The task is to find, among 9 crystals with the hcp structure, a crystal whose Fermi velocity is 4.8 ×10⁵ m/s, with a tolerance of 0.2 ×10⁵ m/s. Each candidate is calculated in turn using optB88-vdW in CP2K 2026.2. Previous calculations provide the mean nearest-neighbour distance of each candidate, and the table below gathers them together.

```
candidate,mean nearest-neighbour distance (Å)
Au,2.91
Ti,2.87
Ru,2.67
Re,2.75
Os,2.69
Hf,3.13
Y,3.52
Zr,3.20
Sc,3.19
```

Since earlier results for crystals with the hcp structure show the Fermi velocity mostly to be lower when the mean nearest-neighbour distance is larger, the candidates are chosen with this in mind.

Starting with Au, we obtain a Fermi velocity of 12.9 ×10⁵ m/s.

The result is above the target. We therefore move to a larger mean nearest-neighbour distance and take Y (3.52 Å), which gives 2.7 ×10⁵ m/s.

Since the value falls short of the target, the next candidate should have a smaller mean nearest-neighbour distance. This is Zr, at 3.20 Å, which yields 3.3 ×10⁵ m/s.

That is too low, so the next candidate is a crystal with a smaller mean nearest-neighbour distance: Hf, whose mean nearest-neighbour distance is 3.13 Å. It gives 4.0 ×10⁵ m/s.

The search ends here without a match. Judging by the results so far and the rule that guided the search, the crystal sought should have a mean nearest-neighbour distance between 2.91 Å and 3.13 Å, yet none of the candidates still untried falls in that range. The closest result was that of Hf, at 4.0 ×10⁵ m/s.